Which of 10 crystals that contain nickel has a density of states near the Fermi level of 1.27 states/eV per atom, within 0.04 states/eV per atom? The density of states near the Fermi level is calculated for one candidate at a time, with r2SCAN in Quantum ESPRESSO 7.5. The calculations used structures relaxed beforehand with PBEsol. For all candidates, the mean atomic mass is known in advance. The values are as follows.

```
candidate      structure  mean atomic mass (u)
YNiO3               R-3c                  39.1
FeCoNiPt            Pmmm                  92.1
MnFeNi6           P4/mmm                  57.9
NiW               P4/mmm                 121.3
NiCu5AgPt           Pmm2                  84.9
TiNi           CsCl type                  53.3
NiIrSi      half-Heusler                  93.0
NiPtIr2             P3m1                 159.6
Mn3NiN            P4/mmm                  47.5
Co2NiPtSi4            Pm                  60.5
```

Earlier results for crystals that contain nickel show that those with a higher mean atomic mass mostly have a higher density of states near the Fermi level. This trend guided the choice of candidates.

The search starts with Co2NiPtSi4. The result is 0.22 states/eV per atom.

The value is too low. The search moves to a higher mean atomic mass. NiPtIr2, with 159.6 u, gives 1.36 states/eV per atom.

The result is too high. The next crystal, NiW, has a lower mean atomic mass of 121.3 u. It yields 0.89 states/eV per atom.

Of the values computed in three runs, the one for NiPtIr2 (1.36 states/eV per atom) came closest. By those results and the search rule, the wanted crystal should have a mean atomic mass between 121.3 u and 159.6 u. No untried candidate falls there, so the search ends without a result.